This search covers 11 crystals of space group P4/mmm that contain copper. It looks for a Fermi velocity of 5.3 ×10⁵ m/s, within 0.1 ×10⁵ m/s. Each run is an LDA calculation in VASP 6.6.1 for a single candidate. Input data: the volume per atom of each candidate, from earlier calculations.

\begin{tabular}{lr}
\hline
candidate & volume per atom (Å³) \\
\hline
AlCuPt2 & 13.4 \\
LiNiCu2 & 10.6 \\
Al2CuRh & 12.7 \\
Al2CoCu & 11.7 \\
Cu3Pt & 12.0 \\
SrCuO2 & 12.6 \\
InCuPd2 & 14.6 \\
InNi2Cu & 12.4 \\
NiCu3 & 10.7 \\
InCuTe2 & 23.9 \\
CdCuO2 & 11.0 \\
\hline
\end{tabular}

Guide for the search: earlier results for crystals of space group P4/mmm that contain copper. In these, the Fermi velocity is mostly higher where the volume per atom is larger.

First, SrCuO2 is tried. Its Fermi velocity is 6.8 ×10⁵ m/s.

Too high. The next pick is LiNiCu2, whose volume per atom is smaller, at 10.6 Å³. It gives 5.3 ×10⁵ m/s.

The condition is fulfilled by this crystal. No further candidates are examined.